### Setting the strain along [010] under uniaxial stress to hit a target transverse strain for Y6ScGaN8 (C2/m)

The transverse strain of Y6ScGaN8 (C2/m) should come to -0.43 %, within 0.08 %. I searched for the strain along [010] under uniaxial stress that does this, using PBEsol in Quantum ESPRESSO. The calculations can only be done at -3, -1.5, +1.5 and +3 %, so those are the values to pick from.

At +3 %, the result was -0.79 %. The value so far is too low. We know that a crystal that is stretched in one direction usually shrinks across it. So I tried +1.5 % next. It gives -0.40 %.

This lies within the tolerance of the target. The search took two runs. Between the runs, an interpolation puts exactly -0.43 % near +1.62 %.